ScGa3 (Cu3Au type): biaxial strain in the (111) plane required for a target volume per atom

For ScGa3 (Cu3Au type), the aim is a volume per atom of 17.23 Å³, within 0.02 Å³, by adjusting the biaxial strain in the (111) plane. Each run is calculated with PBE in GPAW. Runs could be performed at -2.25, -1.5, -0.75 and 0 % and at no other settings.

The search starts at 0 %, which gives 17.54 Å³.

It is known that stretching a crystal usually gives it more volume. As the current value is too high, the next run uses -1.5 % and gives 17.22 Å³.

With this value inside the tolerance, no further runs are needed.

An interpolation between the runs places exactly 17.23 Å³ at about -1.453 %.